At which biaxial strain in the (0001) plane does the strain normal to the plane of Ga2O3 (R-3c) come to −0.8 %, within 0.1 %? We determine this with GFN1-xTB in tblite 0.8.0. Calculations are possible at -1, -0.5, +0.5 and +1 % and at no intermediate or further settings.

Our first run uses +0.5 % and returns −0.4 %. So far the result is too high, and a crystal that is stretched in a plane usually gets thinner across it. The search therefore continues with +1 % and obtains −0.7 %. This is close enough to the target of −0.8 %, which ends the search after two runs.